# Search among crystals that contain strontium for a crystal with a given elastic constant C13

Among 11 crystals that contain strontium, we look for one with an elastic constant C13 of 50 GPa within 4 GPa, calculating candidates one at a time with PBEsol in the unnamed code.

Previously calculated formation energies of the candidates are given in the table below.

```
candidate           formation energy (eV/atom)
BaSr3Sb2O (I4mm)                         −1.64
SrAl2Ag (P4/mmm)                         −0.11
SrMgSi (P-6m2)                           −0.26
Sr2HfTaO6 (P4/mmm)                       −3.15
SrTi2PbO6 (P4/mmm)                       −2.81
Sr2HfTiO6 (P4/mmm)                       −3.30
SrTiO3 (I4/mcm)                          −3.26
SrPdGe3 (I4mm)                           −0.61
SrTi2SnO6 (P4/mmm)                       −2.77
SrTi2GeO6 (P4/mmm)                       −2.66
SrPbO2 (P-3m1)                           −1.82
```

Previous results for crystals that contain strontium link a higher formation energy mostly to a lower elastic constant C13, and the choice is based on this.

We start with SrTi2SnO6, whose elastic constant C13 comes out as 116 GPa. This is too high, so a crystal with a higher formation energy follows: SrPdGe3 (−0.61 eV/atom), which gives 64 GPa. The value exceeds the target, so SrAl2Ag, with a higher formation energy of −0.11 eV/atom, comes next and gives 48 GPa. This is the crystal sought, and the search ends.